Adjustment of share of N replaced by As to set the volume per atom of PtN2 (Pa-3)

Target: a volume per atom of 16.96 Å³ for PtN2 (Pa-3), to within 0.40 Å³. Variable: share of N replaced by As. Calculations: PET-OMAD-S, UPET 0.3.1. Calculations are available only at 0, 25, 50, 87.5 and 100 %.

An initial calculation at 0 % gives 9.20 Å³. The value from the first run, taken at the outermost setting, was too low. This left one side of the range open, and 25 % was tried next, with the result 11.71 Å³.

A straight line through the last two results puts the target near 77 %. At 87.5 %, the nearest setting available, the value is 16.93 Å³. This satisfies the tolerance for the target value 16.96 Å³, and the search ends after three runs.